Finding the pressure at which BiFeO3 (R3c) reaches a target lattice parameter c

To find the pressure that brings the lattice parameter c of BiFeO3 (R3c) to 13.02 Å (tolerance 0.03 Å), we ran a series of PBEsol calculations in VASP. Only the settings 0, 2.5, 5, 7.5 and 10 GPa are accessible in the present set of runs.

At 0 GPa, the initial calculation yields 13.63 Å. At this stage the result was too high. It is known that pressure usually shortens the lattice parameters, so 2.5 GPa was chosen next, giving 13.46 Å. From a straight line through the two most recent points, the target lies at roughly 9.0 GPa. At 10 GPa, the closest setting available, we obtain 13.03 Å. This lies within the tolerance, and the search for 13.02 Å ended after three runs.